# Searching crystals that contain scandium for a wanted effective hole mass

Here the search runs over crystals, not settings: 11 crystals that contain scandium, each calculated in turn with LDA in VASP, until one has an effective hole mass of 0.57 mₑ within 0.07 mₑ. The crystal structures were relaxed beforehand with another method, PBE. The table below lists the band gap of every candidate, taken from earlier calculations.

| candidate | structure | band gap (eV) |
|---|---|---|
| ScInSi2O7 | C2 | 3.3 |
| ScAlP2 | P3m1 | 1.5 |
| ScAlSi2O7 | C2 | 4.4 |
| Sc3AlGaN5 | R3m | 0.6 |
| ScBiO3 | R32 | 2.1 |
| Sc2AlInN4 | I-4m2 | 1.3 |
| LaYSc2O6 | P-3m1 | 3.1 |
| LaYSc2O6 | R32 | 3.8 |
| LaScO3 | P6_3/mmc | 3.1 |
| Sc3AlInN5 | R3m | 0.8 |
| Sc2InBN4 | I-4m2 | 0.6 |

In earlier results for crystals that contain scandium, the effective hole mass mostly rises with the band gap, so a larger band gap points to a larger effective hole mass. This guides our choice. Candidate one is LaYSc2O6 (P-3m1), and its effective hole mass is 1.60 mₑ. That is too high, so the next crystal should have a smaller band gap: Sc2AlInN4, with 1.3 eV. It gives 0.68 mₑ. The last two results give a linear estimate of about 1.1 eV for the band gap. Of the remaining crystals, Sc3AlInN5, at 0.8 eV, is nearest, and it gives 0.60 mₑ. So this is the crystal we wanted, found after three runs.